Which of 9 crystals that contain beryllium has a formation energy of −0.579 eV/atom, within 0.090 eV/atom? Candidates are run in turn with LDA in the unnamed plane-wave code.

Earlier calculations give the following values of volume per atom for the candidates.

```
candidate    structure  volume per atom (Å³)
ZnBe5O6             Cm                 7.373
Zn3BeCd4Se8         Pm                23.461
Be5CdO6             Cm                 8.070
Zn3BeCd4S8          Pm                20.373
Zn3BeCd4Te8         Pm                29.029
Be5CoO6             Cm                 7.315
Be2Cd2HgTe5        R3m                28.327
Zn3BeCd4O8          Pm                12.452
MgZn3Be2Se6       P31m                20.266
```

Earlier results for crystals that contain beryllium show that those with a larger volume per atom mostly have a higher formation energy. This guides the choice of candidates.

First candidate: Zn3BeCd4Te8. Calculated formation energy: −0.339 eV/atom. This is too high, so a crystal with a smaller volume per atom is next: Zn3BeCd4Se8, with 23.461 Å³. It gives −0.582 eV/atom. The value agrees with −0.579 eV/atom within tolerance, which identifies this crystal as the one being searched for.